A hunt through crystals that contain zinc for a target band gap

We are looking for a crystal with a band gap of 2.12 eV, within 0.08 eV, among 14 crystals that contain zinc. The band gap of each candidate is calculated with rev-vdW-DF2 in CP2K 2026.2, one by one.

We can start from earlier results, which give the following values of mean nearest-neighbour distance for the candidates.

```
candidate         mean nearest-neighbour distance (Å)
ZrZn (CsCl type)                                 2.88
Zn3SnS4 (P4/mmm)                                 2.51
Zn3MoN4 (Pmn2_1)                                 1.94
Zn3CdS4 (P-43m)                                  2.39
ZnHgS2 (P3m1)                                    2.41
ZnTe (wurtzite)                                  2.68
K4ZnP2 (R-3m)                                    2.84
ZnGeS3 (R3m)                                     2.40
Zn4SeS3 (P-43m)                                  2.37
ScZnInO4 (R3m)                                   2.05
ZnSnSb2 (I-42d)                                  2.73
Y6ZnGaC2 (Fm-3m)                                 2.63
LaZn (CsCl type)                                 3.26
Mg3ZnSe4 (P-43m)                                 2.54
```

Past results for crystals that contain zinc point the way, since a larger mean nearest-neighbour distance in these crystals has mostly come with a smaller band gap.

The first candidate is ZnGeS3, with a band gap of 0.00 eV.

That is too low, so the next pick has a smaller mean nearest-neighbour distance: Zn3MoN4, at 1.94 Å. It gives 2.09 eV.

So this is the crystal we set out to find, and it took two runs to get there.